## Which of the crystals of space group P-3m1 has the required shear modulus?

Worked exercise: from a list of 10 crystals of space group P-3m1, identify one with a shear modulus of 25.7 GPa, give or take 1.0 GPa. The calculations use r2SCAN+D3(BJ) in the unnamed code and are done one by one.

The following table lists the formation energy of the candidates, as found in earlier calculations.

```
candidate,formation energy (eV/atom)
ScGaAu2O4,-1.874
ScGaAu2S4,-0.999
ScInCu2O4,-1.964
ZrTeSe,-1.311
AlInCu2O4,-1.704
PdTeSe,-0.310
PtTeSe,-0.400
Y2O3,-3.885
ScGaAu2Se4,-0.750
GaInCu2O4,-1.368
```

We are guided by earlier results for crystals of space group P-3m1: within this group, a higher formation energy mostly goes with a lower shear modulus.

Take AlInCu2O4 first. Its calculated shear modulus is 52.4 GPa. To bring the value down, we move to PdTeSe, whose formation energy of -0.310 eV/atom is higher. Its result is 21.3 GPa. A straight line through the last two results puts the target at a formation energy of about -0.507 eV/atom. Of the candidates left, PtTeSe (-0.400 eV/atom) comes nearest, and it gives 32.3 GPa. After three runs, the position is as follows. The search rule and the values already obtained place the wanted formation energy between -0.400 eV/atom and -0.310 eV/atom, yet no remaining candidate lies within those limits. The nearest we came was PdTeSe, with 21.3 GPa.